The question here is which pressure brings the lattice parameter a of KCdI3 (cubic perovskite) to 5.76 Å, within 0.02 Å. I ran PBEsol in SIESTA 5.4.2 to find it. The available runs cover 0, 2, 4, 6 and 8 GPa and nothing in between.

The first run, at 0 GPa, gives 5.90 Å. At this point the value was too high, and it is known that pressure usually shortens the lattice parameters. Following that, I tried 2 GPa, which gave 5.76 Å. That is close enough, so no further runs were needed.